### Search among crystals that contain aluminium for a target volume per atom

This search determines which of 11 crystals that contain aluminium reaches a volume per atom of 9.44 Å³ within 0.80 Å³. The volume per atom is obtained with r2SCAN in the unnamed code, for one candidate per run. Known values of mean atomic mass for all candidates:

```
candidate            mean atomic mass (u)
Al3InN4 (Pmmm)                       31.5
Al6CuPt2 (I4/mmm)                    68.4
Al2In3N5 (I-4m2)                     46.8
Ti2AlAg (P3m1)                       57.6
InAlSb2 (P3m1)                       96.3
TaAl3Ni2 (P4/mmm)                    63.2
AlGaInB5N8 (Pm)                      23.6
Al3Cu2Ag (P4/mmm)                    52.7
AlGa2As3 (I-4m2)                     65.2
Al4GaIn5Sb8As2 (C2)                  93.8
ScAl3 (Cu3Au type)                   31.5
```

Among crystals that contain aluminium, a higher mean atomic mass has mostly gone with a larger volume per atom in earlier results. The next candidate is chosen on this basis.

For Al2In3N5, the first crystal calculated, the volume per atom comes out as 13.32 Å³. Above target. Selecting a lower mean atomic mass: Al3InN4, mean atomic mass 31.5 u, result 9.45 Å³. This crystal meets the criterion, which concludes the search.